We want to know at which share of O replaced by N the lattice parameter c of YScSi2O7 (C2) comes to 4.761 Å, allowing 0.003 Å either way. SevenNet-0 calculations in SevenNet will tell us. You can only run the calculation at the following settings: 0, 4.76, 7.14 and 14.29 %.

The calculation at 14.29 % comes out at 4.796 Å. With 7.14 %, the next run gives 4.772 Å. This is the only direction left, because the first run used the last setting at one end of the range and its value was too high. From a straight line through the last two points, the target should lie near 3.9 %. The closest setting we can use is 4.76 %, and there the result is 4.761 Å. That meets the target of 4.761 Å within the tolerance, and the search ends.

The table gives the complete set of runs described above, from first to last.

| share replaced (%) | c (Å) |
|---|---|
| 14.29 | 4.796 |
| 7.14 | 4.772 |
| 4.76 | 4.761 |